Here is a search problem. Which of these 14 crystals of space group I4mm has a Debye temperature of 217 K to within 20 K? We answer it with UPET at the PET-OMat-S level, one candidate after another.

For each candidate, the mean nearest-neighbour distance is known from earlier calculations and is shown in the table.

| candidate | mean nearest-neighbour distance (Å) |
|---|---|
| Ta4SeS3N4 | 2.31 |
| LaInRh2Bi | 2.81 |
| BaZn3Ga | 2.80 |
| WMoN2 | 2.09 |
| MnCoNi | 2.43 |
| Al3NiRu | 2.53 |
| TiTaNbC3 | 2.18 |
| ZrTiNbN3 | 2.15 |
| AlCoCu | 2.46 |
| Ni6SiS2 | 2.28 |
| SmInRh2Bi | 2.77 |
| NbCrWSi6 | 2.55 |
| FeCoPt | 2.51 |
| YCdPt | 2.95 |

This trend holds for crystals of space group I4mm in earlier results: a larger mean nearest-neighbour distance mostly comes with a lower Debye temperature. It helps us decide which candidate to try.

Starting with MnCoNi, we get 513 K. Since the result exceeds the target, the next candidate has a larger mean nearest-neighbour distance. This is BaZn3Ga (2.80 Å), which gives 207 K. That matches the target of 217 K, so the search ends with this crystal.